The search described below seeks the biaxial strain in the (0001) plane at which WMoSe2S2 (P-6m2) has a minimum direct gap of 1.12 eV, within 0.03 eV, with every run done with LDA (VWN) in FLEUR MaX-R8.1. Each structure entered these calculations after a prior relaxation with PBE+D3(BJ). Runs are available at -3, -1.5, 0 and +1.5 % and at no other settings, which means the setting in question can only be one of these.

Starting at 0 %, the calculation gives 0.71 eV. As the result is too low and the direction of change is not yet known, the next run is placed at -1.5 %, which yields 0.92 eV. From a straight line through the last two runs, the target should be reached at about -2.9 %. The next run is therefore made at -3 %, the nearest setting available, and gives 1.14 eV. The result is within the tolerance of the target, which concludes the search.